For Si3N4 (P6_3/m), we look for the biaxial strain in the (0001) plane at which the volume per atom comes to 10.33 Å³, within 0.02 Å³. Each run is a calculation with PBEsol in the unnamed plane-wave code. Calculations are available only at the following settings: -2.4, -1.6, -0.8 and 0 %.

We start at -1.6 % and obtain 10.21 Å³. The value so far is too low. Since stretching a crystal usually gives it more volume, the next setting should lie on the side this indicates, so we try -0.8 %. It gives 10.34 Å³.

That is close enough to 10.33 Å³, and the search stops after two runs. By interpolation between the runs, we can estimate that exactly 10.33 Å³ is reached at about -0.862 %.